Calculations with PW91 in GPAW 26.7.0, carried out for one candidate at a time, are used to find which of 13 crystals that contain sodium has a band gap of 4.17 eV within 0.20 eV. Each candidate's volume per atom has been determined in earlier calculations. The values are as follows.

\begin{tabular}{lrr}
\hline
candidate & structure & volume per atom (Å³) \\
\hline
KNaTa2O6 & R3 & 14.53 \\
NaF & rock salt & 12.77 \\
NaI & rock salt & 34.74 \\
Na4H3F & Pm-3m & 13.62 \\
NaScO2 & R-3m & 11.92 \\
Na2HF & P4/mmm & 13.28 \\
Na2ScTe2F & Cmmm & 25.80 \\
NaH & rock salt & 14.06 \\
NaAlO2 & Fd-3m & 16.20 \\
Na2Te & antifluorite & 32.78 \\
Na2YTe2F & Cmmm & 28.77 \\
Na4HF3 & Pm-3m & 13.00 \\
NaBiS2 & P4/mmm & 23.26 \\
\hline
\end{tabular}

Earlier results for crystals that contain sodium show that those with a larger volume per atom mostly have a smaller band gap. This trend guides the choice of candidates.

The first candidate is NaBiS2, with a band gap of 0.00 eV.

A result below the target calls for a crystal with a smaller volume per atom. The next candidate, NaScO2 (11.92 Å³), gives 4.05 eV.

With its result inside the tolerance, this crystal is the one sought, and no further candidates are examined.